We search 8 point defects in crystals that contain carbon for a defect formation energy of 4.154 eV, within 0.100 eV, calculating one candidate after another with r2SCAN as implemented in GPAW 26.7.0.

For reference, the following table lists the outward shift of the neighbours of each candidate, taken from earlier calculations.

| candidate | crystal structure | defect | mean outward shift of neighbours (Å) |
|---|---|---|---|
| Si5SnC6 | P31m | C-on-Si antisite (site 2 of 2), cell of 36 atoms | -0.21 |
| LiC | Immm | Li vacancy, cell of 31 atoms | 0.06 |
| Si2Ge3C | P3m1 | Ge vacancy (next to 3 Ge and 1 Si), cell of 23 atoms | -0.19 |
| Si5PbC6 | Pm | Si-on-C antisite (site 3 of 6), cell of 24 atoms | 0.21 |
| SiC | P6_3mc | Si vacancy (site 3 of 3), cell of 47 atoms | 0.26 |
| Ta2VC3 | P-3m1 | Ta vacancy, cell of 23 atoms | 0.03 |
| Ge3C | P-6m2 | C vacancy, cell of 31 atoms | 0.23 |
| Ge7C | P-43m | C vacancy, cell of 31 atoms | -0.12 |

For point defects in crystals that contain carbon, a larger outward shift of the neighbours has mostly gone along with a higher defect formation energy in earlier results. That trend guides which candidate to try. Our first calculation, for the C-on-Si antisite in Si5SnC6, yields 3.556 eV. Since the result is below the target, the next candidate should have a larger outward shift of the neighbours. We pick the Ge vacancy in Si2Ge3C (-0.19 Å), which gives 1.919 eV. This moves away from the target despite the rule of thumb, a reminder that the outward shift of the neighbours is only a rough guide. We continue with the Ge vacancy in Si2Ge3C set aside. Since the result is below the target, the next candidate should have a larger outward shift of the neighbours. We pick the Li vacancy in LiC (0.06 Å), which gives 4.537 eV. A linear estimate through the two most recent results gives an outward shift of the neighbours of about 0.02 Å. Of the candidates still available, the Ta vacancy in Ta2VC3 lies nearest at 0.03 Å, and its result is 4.054 eV. That makes it the crystal the search was after, and it ends after four runs.